Among 10 crystals that contain carbon, one with a density of 6.79 g/cm³, within 0.30 g/cm³, was sought. Candidates were calculated one after another with PBEsol, using GPAW. For all candidates, the mean atomic mass was known beforehand:

```
candidate      structure  mean atomic mass (u)
Nb2GaC          P6_3/mmc                  66.9
ZrTaC2              R-3m                  74.0
Cd2C        antifluorite                  78.9
Ge3C2S2               P3                  43.7
B2CS                 R3m                  16.4
HfNb5Ge3C3          P3m1                  74.7
Zr2AlC          P6_3/mmc                  55.4
Ta4C               Pm-3m                 147.2
ZrC          zinc blende                  51.6
SiSn2C            Pmn2_1                  69.4
```

Earlier results for crystals that contain carbon showed that those with a higher mean atomic mass mostly had a higher density, and this guided the choice of candidates. First, Ta4C was taken, giving a density of 15.45 g/cm³. Since the value exceeded the target, the next candidate was Nb2GaC, with a lower mean atomic mass of 66.9 u. Its result was 7.85 g/cm³. From the last two results, a straight line gave a mean atomic mass of about 55.7 u for the target. Zr2AlC, at 55.4 u, was the nearest remaining crystal and gave 5.42 g/cm³. The search stopped at this point. Its guiding rule, applied to the results obtained so far, pointed to a mean atomic mass between 55.4 u and 66.9 u. No untried candidate had a mean atomic mass in that interval. The nearest value found was 7.85 g/cm³, for Nb2GaC.